I wanted to find the biaxial strain in the (001) plane at which Al4AsP3 (Amm2) has a minimum direct gap of 1.382 eV (tolerance 0.007 eV), so I ran PySCF 2.15.1 with PBE at several settings. Runs are possible only at -1, 0, +1 and +2 %.

At +1 %, the first result was 1.480 eV. The value was above the target. Since a single run doesn't show the direction, I made a second one at 0 %, which gave 1.518 eV. That moved away from the target. I switched to +2 %, on the other side, and got 1.379 eV. Close enough to the target, so I stopped here.

For reference, this table lists every run from above in the order it was made.

| strain (%) | minimum direct gap (eV) |
|---|---|
| 1 | 1.480 |
| 0 | 1.518 |
| 2 | 1.379 |